Locating a target mean nearest-neighbour distance among crystals of space group I4/mmm that contain selenium

Calculations with r2SCAN in VASP, one candidate at a time, are to find which of 11 crystals of space group I4/mmm that contain selenium has a mean nearest-neighbour distance of 2.3058 Å within 0.0200 Å. Each candidate's mean atomic mass, known beforehand, is given below.

```
candidate   mean atomic mass (u)
V2Se5                      70.96
Cd5Te4Se                  115.14
BaAu2Se2                  137.84
MgGe2SeS2                  52.11
TlNi2Se2                   95.94
GeSn3Se4                   93.08
AlSe                       52.98
Sn4PbSe5                  107.69
MgSn2SeS2                  67.47
Bi2SeO2                   105.79
Sn2Pb2Se3S                115.10
```

For crystals of space group I4/mmm that contain selenium, earlier results show that a higher mean atomic mass mostly goes with a larger mean nearest-neighbour distance, and this guides the choice. The calculation for Bi2SeO2, taken first, yields 2.5164 Å. Too high. Moving to a lower mean atomic mass, the next candidate is V2Se5 (70.96 u), which gives 2.3184 Å. This is the crystal in question, and no further candidates need be examined.